HfSn2Pb3O9 (P4/mmm): adjusting pressure to reach a wanted volume per atom

The aim here is a volume per atom of 14.18 Å³ for HfSn2Pb3O9 (P4/mmm), accurate to 0.04 Å³, and the setting to vary is the pressure. All runs use PBE in SIESTA 5.4.2. The calculations are limited to a fixed set of settings, namely 0, 2.5, 5 and 10 GPa, and no values in between are available.

The first calculation is done at 0 GPa. It gives 14.40 Å³.

The value so far is too high. Since pressure lowers the volume per atom, the next setting should lie on the side this indicates, and so we take 2.5 GPa, which gives 14.17 Å³. With this the target of 14.18 Å³ is reached within the tolerance, and the search ends after two runs.